Finding a crystal with the right band gap among sheets that contain germanium

Which of these 10 sheets that contain germanium has a band gap of 1.5 eV, give or take 0.1 eV? We go through them one by one, computing the band gap with PBE+D3(BJ) in the unnamed plane-wave code.

Each candidate's mean nearest-neighbour distance is already known from earlier calculations, and the table below lists them:

```
candidate                    form  mean nearest-neighbour distance (Å)
GeSnSe3S                 4 layers                                 2.54
ZrGeTe4                  2 layers                                 2.74
GeSn2Se5S                2 layers                                 2.60
GeAsSe                   3 layers                                 2.41
GeP                  single layer                                 2.35
SiGe5AsP5                3 layers                                 2.35
Ga3TlGe4Te4          single layer                                 2.55
SiGeP2               single layer                                 2.30
GeSeS        parallel, Se over Se                                 2.48
GeSn2Se6                 3 layers                                 2.62
```

Among earlier results for sheets that contain germanium, those with a larger mean nearest-neighbour distance mostly have a smaller band gap, so that is what guides the choice here. We start with GeSeS, and its band gap comes out as 0.0 eV. The value is too low. The next choice is therefore SiGeP2, which has a smaller mean nearest-neighbour distance of 2.30 Å, and its result is 1.6 eV. With that result, close to 1.5 eV, this crystal is the one the search was looking for.